For SiGe5N8 (F-43m), the biaxial strain in the (001) plane is sought that gives a minimum direct gap of 1.712 eV, with a tolerance of 0.010 eV. All runs use PBE in GPAW. The protocol allows calculations at -3, -2, -1 and 0 % and at no intermediate or further settings.

Starting at -2 %, the calculation yields 1.789 eV. With the result above the target and only one point available, a probe at -1 % follows and yields 1.854 eV.

Drawing a straight line through the two latest results puts the target near -3.2 %, so the next run is at -3 %. It gives 1.719 eV. The result agrees with the target of 1.712 eV to within the tolerance, so the search is complete after three runs.